At which biaxial strain in the (0001) plane does Ti2CS (P6_3/mmc) reach a volume per atom of 12.84 Å³, within 0.03 Å³? Runs with PET-OMat-S in UPET answer this. We can compute at -2, -1, 0, +1 and +2 %, and at no setting in between.

Starting at 0 %: 12.51 Å³.

As stretching a crystal usually gives it more volume, a value that is too low calls for a step toward +2 %. That run gives 12.85 Å³.

Close enough to the target of 12.84 Å³. Search finished.